## Band gap of MgHgS2 (P-4m2) and the pressure required for a given value

This entry determines, by calculations with LDA in FLEUR, the pressure that brings the band gap of MgHgS2 (P-4m2) to 1.049 eV within 0.008 eV. Before these calculations, the structures were relaxed with PBEsol. Results can be obtained at 0, 1, 2 and 4 GPa and at no other setting.

A first run at 0 GPa gives 0.965 eV. The search began at the end of the range. That first value was too low. So the remaining settings all lie on one side. Next comes 2 GPa, which gives 1.044 eV. That result lies within the tolerance, and the search is complete.